### Adjusting the mean nearest-neighbour distance of Ga2BAs3 (P3m1) by biaxial strain in the (10-10) plane

For Ga2BAs3 (P3m1), the task is to locate the biaxial strain in the (10-10) plane that gives a mean nearest-neighbour distance of 2.2970 Å, with a tolerance of 0.0009 Å. The runs are done with PBE in VASP 6.6.1. We cannot choose the setting freely, because runs are possible only at 0, +1.2, +2.4 and +3.6 %.

A first calculation at +1.2 % yields 2.2910 Å. Our current result is too low. We know from physics that stretching a crystal usually moves its atoms apart. This points to +3.6 % as the next setting, and the calculation gives 2.3030 Å. From a straight line through the two latest points, the target should lie near +2.4 %. The closest setting available, +2.4 %, yields 2.2969 Å. With this value inside the tolerance, the search is complete after three runs.